The task: find the strain along [110] under uniaxial stress that gives Li3Sb (Fm-3m) a transverse strain of 0.150 %, within 0.030 %. We calculate with PBEsol in Quantum ESPRESSO 7.5. Our data set gives results at -1.6, -0.8, +0.8 and +1.6 % only.

Run one uses +1.6 % and yields -0.288 %.

Our current result is too low. Because a crystal that is stretched in one direction usually shrinks across it, we choose -0.8 % next. That run gives 0.156 %.

This is close enough. We end the search here.